Picking one of the crystals that contain silver to match a volume per atom

The aim is to find, among 15 crystals that contain silver, one with a volume per atom of 16.66 Å³ (tolerance 0.50 Å³). Each candidate is calculated in turn with r2SCAN in the unnamed plane-wave code. The table lists the candidates and their mean atomic mass, which is known in advance.

```
candidate	structure	mean atomic mass (u)
Ga2AgAs2	Cmmm	79.4
ZnAgF3	cubic perovskite	46.0
MgAg7	P-6m2	97.4
Ni4AgSn2Sb	I4/mmm	87.7
GaAgSe2	I-42d	83.9
Mn2GaAgTe4	I-42m	99.7
CoNiCu4Ag2	Pm	73.4
CuAg2Sn3	R-3c	105.9
HfAg3	P6_3/mmc	125.5
TiAlAg2	P4/mmm	72.6
Al2CuAg	P2/m	56.3
VAg3O4	I-42m	54.8
Li8Ag4BiSb3	P-43m	66.3
Ag2AuSb	P3m1	133.6
Zr3Ag	I4/mmm	95.4
```

The choice is guided by earlier results for crystals that contain silver, where a higher mean atomic mass mostly came with a larger volume per atom.

1. I started with Al2CuAg. Result: 14.89 Å³.
2. Too low. Moving to a higher mean atomic mass, I ran TiAlAg2 (mean atomic mass 72.6 u) and got 16.62 Å³.

This crystal meets the target within the tolerance. Total: two runs.